The volume per atom of crystals that contain titanium and selection of a candidate with the target value

For a set of 9 crystals that contain titanium, a candidate with a volume per atom of 13.86 Å³, within 0.10 Å³, was sought. The calculations were performed with VASP and PBE, one candidate at a time.

Values of the mean atomic mass, available for all candidates beforehand, are collected below.

```
candidate            mean atomic mass (u)
ZrTiGe2O6 (R3m)                     38.03
ZrTi2Sn2Pb2 (Fmmm)                 119.83
TiW3 (P2/m)                        149.85
TiIr3Si3Ge (Pm)                     97.68
TiMo (P2_1/m)                       71.91
Ba3Zr2TiO9 (P-3m1)                  52.42
TiTaCo2Si2 (P2_1/m)                 67.14
TiZn2Ni2Au (P4mm)                   82.16
TiAlRu2 (P4/mmm)                    69.25
```

The choice of the next candidate was based on earlier results for crystals that contain titanium, according to which a higher mean atomic mass is mostly accompanied by a larger volume per atom.

The first candidate was TiIr3Si3Ge, for which a volume per atom of 15.30 Å³ was obtained. Since the value exceeded the target, TiZn2Ni2Au, with a lower mean atomic mass of 82.16 u, was calculated next, yielding 13.89 Å³. With this value, the crystal sought was found, and no further candidates were examined.